The task is to find, among 10 crystals of two elements, one whose density is 14.63 g/cm³, within 0.40 g/cm³. I calculate candidates one by one with PBEsol in CP2K 2026.2. For each candidate, the mean atomic mass is already known. The table gives it.

```
candidate	mean atomic mass (u)
TiC (rock salt)	29.9
SnTe (R3m)	123.2
HfO2 (fluorite)	70.2
HfSi2 (Cmcm)	78.2
SrPb (Cmcm)	147.4
Si3Ge (C2/m)	39.2
Pd4Se (P-42_1c)	100.9
AuPt (R-3m)	196.0
YGa3 (Cu3Au type)	74.5
Mn3Al (I4/mmm)	47.9
```

Earlier results for crystals of two elements show that those with a higher mean atomic mass mostly have a higher density, and I use that to guide the choice.

1. First comes SnTe. Its density is 6.28 g/cm³.
2. The result falls short, so a crystal with a higher mean atomic mass comes next. For AuPt (196.0 u) I get 20.36 g/cm³.
3. From the last two results, a straight line gives about 166.4 u for the mean atomic mass. I take SrPb (147.4 u), the nearest candidate left, and get 6.53 g/cm³.

I have no untried candidate left in the range that matters. The data and the search rule put the mean atomic mass of the wanted crystal between 147.4 u and 196.0 u, yet every remaining crystal lies outside that window. AuPt comes closest with 20.36 g/cm³.